The target is an effective electron mass of 0.362 mₑ, with a tolerance of 0.006 mₑ, and the candidates are 10 crystals that contain boron. Their effective electron mass is calculated individually with PBE in CP2K 2026.2.

The following table lists the candidates together with their band gap, taken from earlier calculations.

| candidate | band gap (eV) |
|---|---|
| AlInBN3 (P3m1) | 0.8 |
| Ba2HgB2O6 (R-3m) | 1.4 |
| AlB6Sb7 (R3) | 0.7 |
| AlBN2 (P3m1) | 4.3 |
| BaBIF4 (F-43m) | 4.7 |
| BN (wurtzite) | 5.3 |
| Sc4Ga3BN8 (Pm) | 1.9 |
| AlIn2BN4 (Pm) | 0.7 |
| B3PN2 (Imm2) | 0.8 |
| GaBSO2 (Ima2) | 1.2 |

For crystals that contain boron, previous calculations indicate that the effective electron mass is mostly larger where the band gap is larger. The candidates are selected on this basis.

The first calculation, for AlB6Sb7, yields an effective electron mass of 0.340 mₑ.

The result falls short of the target. The next candidate is therefore GaBSO2, whose band gap is larger at 1.2 eV. Its result is 0.361 mₑ.

The crystal thus meets the target of 0.362 mₑ, and no further candidate is examined.